One of 15 films with (100) faces is wanted with an ionisation energy of 6.73 eV, within 0.20 eV. Candidates are calculated one at a time with r2SCAN, using VASP. Before these calculations, the crystal structures had been relaxed with a different method, PBEsol. Earlier calculations already provide the band gap of each candidate, listed in the table below.

```
candidate      crystal structure                    film  band gap (eV)
BaIF(100)                 P4/nmm                  11.5 Å          4.336
Si3Sn(100)                  Pmma         7.9 Å, H-capped          1.151
SnO2(100)                 rutile                  11.9 Å          2.070
MgGeN2(100)               Pna2_1                  13.7 Å          1.829
Al3As2P(100)               I-4m2                   6.0 Å          0.543
Sc3AlN4(100)              I4/mmm                   6.6 Å          0.993
NaAlSi(100)                    –  8 Å, Al at the surface          0.187
LiBiTeSe(100)             Pmn2_1                   6.7 Å          0.706
Al4GaSb5(100)               Imm2                   8.7 Å          0.901
AlGa4As5(100)                I-4                  18.0 Å          0.979
InHO2(100)                Pmn2_1                   9.9 Å          2.207
K3AuGe4(100)                Pmmn                  16.4 Å          0.371
TiVO4(100)                  Cmmm                  12.9 Å          0.218
GaInTe5(100)                 I-4                  11.9 Å          1.200
ZrO2(100)                      –  10 Å, O at the surface          4.006
```

The choice is guided by a trend seen in earlier results for films with (100) faces: those with a larger band gap mostly have a higher ionisation energy as well. First in line is ZrO2(100), with a calculated ionisation energy of 7.63 eV. Since the value is above the target, the search moves to a crystal with a smaller band gap, namely InHO2(100) (2.207 eV), which gives 6.78 eV. This result is close enough to the target of 6.73 eV, which makes this crystal the one sought.